# Finding the biaxial strain in the (001) plane that gives CdZnS2 (Pm) a set mean nearest-neighbour distance

At which biaxial strain in the (001) plane would the mean nearest-neighbour distance of CdZnS2 (Pm) come to 2.385 Å, within 0.001 Å? We answered this with PBEsol runs in VASP. The available runs covered -0.75, 0, +0.75 and +1.5 % and no other settings.

Starting at −0.75 %, we obtained 2.375 Å. 0 % came next and gave 2.380 Å. It was chosen because the value had been too low and stretching a crystal usually moves its atoms apart.

A linear estimate from the last two runs put the target near +0.75 %, so we ran at +0.75 %, the closest setting available. It gave 2.385 Å. This met the target of 2.385 Å within the tolerance after three runs in total.